We look for a crystal with a band gap of 1.055 eV, give or take 0.200 eV, among 12 crystals of space group Cc. Each candidate is calculated in turn with LAK in VASP. The crystal structures had been relaxed with PBEsol before these calculations.

For every candidate we already know the mean atomic mass, as listed below.

```
candidate    mean atomic mass (u)
GeCO4                       24.77
BaPCl                       67.92
LiAgCO3                     29.14
Hg2SeS                     128.05
Ge2SiN4                     32.77
Si2GeN4                     26.40
Zn4Te3S                     84.55
Sc2Al2GaSb5                 82.24
GaIn2Sb3                   110.77
GaIn2As3                    87.35
Cd4Te3Se                   113.93
Mg2In4SbAs                  88.07
```

In crystals of space group Cc, as earlier results show, the band gap mostly decreases as the mean atomic mass becomes higher. This served as our guide in the search.

First we calculate GaIn2As3 and obtain 0.800 eV. The result is below the target. We therefore pick Sc2Al2GaSb5, whose mean atomic mass is lower at 82.24 u, and obtain 1.082 eV. This is the crystal we were looking for, so the search ends here.